The task is to find the biaxial strain in the (001) plane at which the mean nearest-neighbour distance of ZrNbCN (P4/mmm) reaches 2.2304 Å, within 0.0006 Å. Calculations with PBEsol in GPAW 26.7.0 answer it. The search is limited to -0.5, 0, +0.5 and +1 %. Runs cannot be made at any other setting.

At 0 %, the first calculation gives 2.2348 Å.

That is too high. The direction is not yet known. A second run goes at −0.5 %. It gives 2.2380 Å.

A straight line through the last two runs reaches the target at about +0.69 %. The nearest available setting is +0.5 %. It gives 2.2316 Å.

The last step went the right way. It did not go far enough. The next run is at +1 %. It gives 2.2284 Å.

+0.5 % and +1 % are neighbouring settings. The target of 2.2304 Å lies between their results. Neither result is within the tolerance. The closest is +0.5 %, at 2.2316 Å. A straight line between the two results reaches the target at about +0.69 %.

All runs are collected below. The order is the order of calculation.

\begin{tabular}{lr}
\hline
strain (\%) & mean nearest-neighbour distance (Å) \\
\hline
0 & 2.2348 \\
-0.5 & 2.2380 \\
0.5 & 2.2316 \\
1 & 2.2284 \\
\hline
\end{tabular}